Target: a net spin moment per atom of 0.396 μB, within 0.060 μB. Candidates: 16 crystals with the zinc-blende structure. Each is calculated in turn with PBE in VASP 6.6.1.

From earlier calculations, the candidates have the following values of mean nearest-neighbour distance.

```
candidate	mean nearest-neighbour distance (Å)
MoP	2.346
NiO	1.942
MnSi	2.346
TiTe	2.761
CrP	2.294
FeGe	2.348
ErS	2.694
NdO	2.356
CrSb	2.654
FeSi	2.241
VN	1.926
TiS	2.365
ErAs	2.807
CrSe	2.515
CrSi	2.369
FeS	2.145
```

Earlier results for crystals with the zinc-blende structure show that a larger mean nearest-neighbour distance mostly goes with a larger net spin moment per atom. This guides the choice. Run 1 is NiO. Its net spin moment per atom comes out as 0.959 μB. This is too high. The next candidate is VN, whose mean nearest-neighbour distance is smaller, at 1.926 Å. It gives 0.384 μB. That matches 0.396 μB. Search done after two runs.